We search 12 magnesium vacancies for a defect formation energy of 2.07 eV, within 0.30 eV. Candidates are calculated one by one with SevenNet-0 in SevenNet.

The outward shift of the neighbours of every candidate is known from earlier calculations. The table lists them.

\begin{tabular}{lrrr}
\hline
candidate & crystal structure & defect & mean outward shift of neighbours (Å) \\
\hline
Mg2ZnCdO4 & P3m1 & Mg vacancy (site 2 of 2), cell of 31 atoms & 0.3 \\
MgSiAs2 & R-3m & Mg vacancy, cell of 51 atoms & 0.1 \\
MgTi2O5 & Cmcm & Mg vacancy, cell of 47 atoms & 0.1 \\
Mg2CdO3 & I-4m2 & Mg vacancy, cell of 29 atoms & 0.4 \\
Mg2NCl & R-3m & Mg vacancy, cell of 27 atoms & 0.2 \\
Mg3Al2O6 & R3m & Mg vacancy (site 2 of 3), cell of 43 atoms & 0.2 \\
Mg4Te3Se & P3m1 & Mg vacancy (site 2 of 4), −1\% biaxial strain in the (0001) plane, cell of 31 atoms & -0.3 \\
MgGeO3 & Cm & Mg vacancy (6-fold site), cell of 29 atoms & 0.2 \\
MgZn2BeS4 & R3m & Mg vacancy, cell of 31 atoms & -0.1 \\
MgAl2 & Cmcm & Mg vacancy, cell of 35 atoms & -0.1 \\
CaMgHf2P4 & P4/mmm & Mg vacancy, cell of 31 atoms & 0.0 \\
CaLi4MgSi2 & R3m & Mg vacancy, cell of 31 atoms & -0.1 \\
\hline
\end{tabular}

Earlier results on magnesium vacancies show outward shift of the neighbours and defect formation energy rising together in most cases. So a larger outward shift of the neighbours points to a higher defect formation energy.

First comes the Mg vacancy in MgZn2BeS4, with a result of 4.84 eV. The value is too high. Next comes the Mg vacancy in Mg4Te3Se, whose outward shift of the neighbours is smaller, at −0.3 Å. It gives 2.14 eV. This crystal fits. No further candidate is needed.